For 11 films with (10-10) faces, the question is which one reaches a surface energy of 1.88 J/m² within 0.10 J/m². One candidate after another is calculated with PBEsol, using SIESTA 5.4.2. The following table lists the mean nearest-neighbour distance of each candidate, known from earlier calculations.

```
candidate          crystal structure    film  mean nearest-neighbour distance (Å)
LiAg3(10-10)                P6_3/mmc   9.8 Å                                 2.77
SiC(10-10)                 NiAs type   7.4 Å                                 1.99
LaCl3(10-10)                  P6_3/m  13.2 Å                                 2.90
GaInO3(10-10)               P6_3/mmc   8.6 Å                                 1.98
Pd(10-10)                        hcp   9.4 Å                                 2.68
Rb2LiRhCl6(10-10)              P-3m1   6.0 Å                                 2.54
Mg2ZnO3(10-10)                 P-3m1   7.8 Å                                 1.97
TiWN2(10-10)                   P-3m1   4.9 Å                                 2.04
CoNiAs2(10-10)                 P-3m1   9.4 Å                                 2.33
KMgSb(10-10)                  P6_3mc   8.3 Å                                 2.96
AuSn(10-10)                NiAs type  15.0 Å                                 2.80
```

Guided by earlier results for films with (10-10) faces, in which a larger mean nearest-neighbour distance mostly came with a lower surface energy, the search picks its candidates accordingly.

The first candidate is SiC(10-10), with a calculated surface energy of 3.42 J/m².

A larger mean nearest-neighbour distance is needed after this high result, and Rb2LiRhCl6(10-10), at 2.54 Å, is calculated next, giving 0.17 J/m².

Joining the last two results by a straight line gives a mean nearest-neighbour distance of roughly 2.25 Å for the target. With a mean nearest-neighbour distance of 2.33 Å, CoNiAs2(10-10) is the closest of those left, and its result is 1.24 J/m².

Because the last result is too low, TiWN2(10-10) is chosen next for its smaller mean nearest-neighbour distance, 2.04 Å. It yields 2.41 J/m².

The search ended without a match. Based on the results gathered and the rule that guided the search, the wanted crystal was expected to have a mean nearest-neighbour distance between 2.04 Å and 2.33 Å, yet none of the untried candidates fell within that range. The closest result was that of TiWN2(10-10), at 2.41 J/m².